# A hunt through point defects in crystals that contain tantalum for a given substitution energy

Among 8 point defects in crystals that contain tantalum, we search for one with a substitution energy of 4.0 eV, within 0.3 eV, calculating each candidate in turn with SevenNet-l3i5+D3(BJ) in SevenNet 0.13.0. Earlier calculations already give the distance to the site's neighbours of each candidate, listed below.

```
candidate   crystal structure                      defect  mean distance to neighbours (Å)
LiTaO3                    R3c  Re-doped, cell of 40 atoms                             2.14
Ta3N5                    Cmcm  Re-doped, cell of 48 atoms                             2.07
TaAlFe2               Heusler  Co-doped, cell of 32 atoms                             2.54
TaBiO4                    P-1  Sb-doped, cell of 24 atoms                             2.44
Ta2O5                    C2/m   N-doped, cell of 28 atoms                             1.90
Lu2TaNbO8                  P2   P-doped, cell of 24 atoms                             2.37
TaAs                   I4_1md  Nb-doped, cell of 36 atoms                             2.61
ScTaSiGeO8              I-4m2  Nb-doped, cell of 48 atoms                             2.15
```

Earlier data on point defects in crystals that contain tantalum suggest that the distance to the site's neighbours and the substitution energy move apart: a larger distance to the site's neighbours mostly comes with a lower substitution energy. The choice of candidates follows this.

For Co-doped TaAlFe2, the first candidate, the calculation returns 0.0 eV. Since the value lies below the target, we choose Nb-doped ScTaSiGeO8 for its smaller distance to the site's neighbours, 2.15 Å. Its result is 1.2 eV. Too low. We turn to N-doped Ta2O5, whose distance to the site's neighbours is smaller at 1.90 Å, and obtain 4.5 eV. To bring the value down, we try Re-doped Ta3N5, with a distance to the site's neighbours of 2.07 Å, which is larger. It returns 3.9 eV. The result meets the target of 4.0 eV, so this crystal is the answer.